### Selecting a crystal from crystals of space group I4_1/a by its band gap

Which of 11 crystals of space group I4_1/a has a band gap of 2.67 eV, to within 0.20 eV? To answer this, the band gap is calculated candidate by candidate with PBEsol, using VASP 6.6.1. Values of the formation energy from earlier calculations are available for all candidates and are listed below.

```
candidate  formation energy (eV/atom)
ZrHfO4                         −3.592
BaMoO4                         −2.638
ZrHfSe4                        −1.077
SrMoS4                         −0.930
CaMn2O4                        −2.110
BiAsS4                         −0.015
SrWS4                          −0.951
AgS4I                           0.243
BiAsSe4                         0.030
LiLuF4                         −3.725
ScNbO4                         −3.171
```

Earlier results for crystals of space group I4_1/a show that those with a higher formation energy mostly have a smaller band gap, and this guides the choice of the next candidate.

1. We begin with ZrHfO4, and the calculation gives 4.23 eV.
2. To bring the value down toward the target, a crystal with a higher formation energy is chosen next: BaMoO4, at −2.638 eV/atom, which gives 4.02 eV.
3. The result is above the target, so we continue with ZrHfSe4, a candidate with a higher formation energy (−1.077 eV/atom), and obtain 0.51 eV.
4. By a straight line through the last two results, the target lies near a formation energy of −2.038 eV/atom. CaMn2O4 comes closest among the rest (−2.110 eV/atom) and gives 0.63 eV.

The search ends here without a match. Judging from the results so far and the rule that guided the selection, the sought crystal should have a formation energy between −2.638 eV/atom and −2.110 eV/atom, yet none of the untried candidates falls within that interval. The closest result was that of BaMoO4, with 4.02 eV.